Identifying a candidate with the required density among crystals of two elements

Among 13 crystals of two elements, one is sought whose density equals 7.99 g/cm³ to within 0.50 g/cm³. Calculations with HSE06 in the unnamed plane-wave code are made for a single candidate at a time. The mean atomic mass is already known for every candidate and is listed below.

<table>
<tr><th>candidate</th><th>structure</th><th>mean atomic mass (u)</th></tr>
<tr><td>V3Ge</td><td>Pm-3n</td><td>56.4</td></tr>
<tr><td>SiO2</td><td>P4_12_12</td><td>20.0</td></tr>
<tr><td>Cu7Pd</td><td>Fm-3m</td><td>68.9</td></tr>
<tr><td>TaP</td><td>I4_1md</td><td>106.0</td></tr>
<tr><td>RuMo2</td><td>I4/mmm</td><td>97.7</td></tr>
<tr><td>GeB</td><td>Iba2</td><td>41.7</td></tr>
<tr><td>TiO2</td><td>P4_2/mnm</td><td>26.6</td></tr>
<tr><td>TaCu2</td><td>P6/mmm</td><td>102.7</td></tr>
<tr><td>AlPt3</td><td>I4/mcm</td><td>153.1</td></tr>
<tr><td>AgAu3</td><td>I4/mmm</td><td>174.7</td></tr>
<tr><td>Al3Ru2</td><td>P-3m1</td><td>56.6</td></tr>
<tr><td>CoW</td><td>Pmma</td><td>121.4</td></tr>
<tr><td>SrO</td><td>rock salt</td><td>51.8</td></tr>
</table>

The choice is guided by earlier results for crystals of two elements, in which a higher mean atomic mass usually accompanies a higher density.

First to be calculated is CoW, with a density of 15.92 g/cm³.

The result lies above the target. The next choice, GeB, has a lower mean atomic mass of 41.7 u and gives 5.28 g/cm³.

Linear estimate from the last two results: mean atomic mass about 62.0 u. Closest remaining candidate: Al3Ru2, at 56.6 u. Result: 6.22 g/cm³.

Drawing a straight line through the two latest results gives a mean atomic mass of about 84.7 u. RuMo2, with 97.7 u, is the nearest of those remaining and gives 10.87 g/cm³.

A straight line through the two most recent results gives an estimated mean atomic mass of 72.2 u for the target. Cu7Pd, whose mean atomic mass of 68.9 u is the nearest available, gives 9.21 g/cm³.

The search ends without a match. Judging by the results so far and the rule used to guide the search, the sought crystal should have a mean atomic mass between 56.6 u and 68.9 u, yet none of the untried candidates falls within that range. The closest result was that of Cu7Pd, at 9.21 g/cm³.